We want a crystal with a maximum zone-centre phonon frequency without LO shift of 237.48 cm⁻¹, within 20.00 cm⁻¹, from a list of 9 crystals of four elements. Method: PBE, program: unnamed code, one candidate per run.

Earlier calculations give the mean nearest-neighbour distance for all candidates, collected in this table.

```
candidate	structure	mean nearest-neighbour distance (Å)
Cu2ZnSnSe4	I-42m	2.464
ZnPb2Se2S	I-4m2	2.698
Sr4VAlO8	C2/m	2.089
MgZn2Ge3O6	P3m1	2.000
AlGaInN3	Cm	1.959
AlGaCu2O4	P-3m1	1.898
HgSnPb4Te6	P-3m1	3.211
Na4Ca2CS2	P4/mmm	2.624
KLaZr2O6	P4/mmm	2.238
```

In earlier results for crystals of four elements, those with a larger mean nearest-neighbour distance mostly showed a lower maximum zone-centre phonon frequency without LO shift. So we lean on the mean nearest-neighbour distance when choosing.

AlGaCu2O4 goes first and gives 745.87 cm⁻¹.

The last result is above the target, so the search moves to a larger mean nearest-neighbour distance. ZnPb2Se2S, with 2.698 Å, gives 224.38 cm⁻¹.

This one fits 237.48 cm⁻¹ within the tolerance, so the search ends here after two runs.